Here I determine, with PET-MAD-S 1.6 calculations in UPET 0.3.1, the strain along [0001] under uniaxial stress at which NaYF4 (R-3m) has a volume per atom of 13.91 Å³ within 0.01 Å³. Runs were possible only at 0, +0.5, +1 and +1.5 %, so the answer is limited to these settings.

At 0 %, the first result is 13.81 Å³.
The last result was too low. Since stretching a crystal usually gives it more volume, the target lies toward +0.5 %, and that run gave 13.86 Å³.
Drawing a straight line through the last two results, I expect the target at about +1.00 %. At +1 %, the nearest setting, I get 13.91 Å³.
It meets the target of 13.91 Å³ within the tolerance, so I made no further runs.